Finding the biaxial strain in the (11-20) plane at which ZnTe (wurtzite) reaches a chosen in-plane stress

Using SIESTA with PBEsol+D3, several runs were made to find the biaxial strain in the (11-20) plane at which ZnTe (wurtzite) has an in-plane stress of 2.6 GPa, allowing a difference of 0.2 GPa. It should be kept in mind that runs are possible only at -3, -1.5, +1.5 and +3 %.

Starting at -3 %, the calculated value is -2.1 GPa. The current result is too low. From physics it is known that more stretching needs more tensile stress. Following this, the next run used -1.5 % and gave -1.3 GPa. This moved in the right direction, but not by enough. A run further on, at +3 %, gives 2.6 GPa. With this value inside the tolerance, the search is finished.